### Screening crystals that contain strontium by effective hole mass

Here we search 12 crystals that contain strontium for an effective hole mass of 0.918 mₑ, to within 0.080 mₑ. Each candidate is calculated in turn with PBE, using GPAW 26.7.0. The structures used here had been relaxed beforehand with a different method, PBEsol.

Each candidate's minimum direct gap is available from earlier work, summarised here:

```
candidate           minimum direct gap (eV)
SrIn2P2 (P6_3/mmc)                     0.39
BaSrW2O8 (I-4)                         4.47
SrCaTi2O6 (Imm2)                       2.35
Sr2TiPbO6 (P4mm)                       1.51
Sr2NbGaN4 (P4mm)                       0.60
BaSrHfTiO6 (F-43m)                     2.54
SrPbNF (R3m)                           1.55
SrTi2GeO6 (P4mm)                       2.45
SrSb2O6 (P-31m)                        3.35
SrCaTi2O6 (Amm2)                       2.48
Sr2ZrSnO6 (P4/m)                       3.91
SrSnPCl (R3m)                          1.33
```

In earlier results for crystals that contain strontium, a larger effective hole mass mostly came with a larger minimum direct gap, so the minimum direct gap serves as a guide.

Candidate one is Sr2NbGaN4, and it gives 0.730 mₑ.

Since the value falls short, we turn to SrSnPCl, with a larger minimum direct gap of 1.33 eV. The result is 0.924 mₑ.

This is the crystal we were looking for, found after two runs.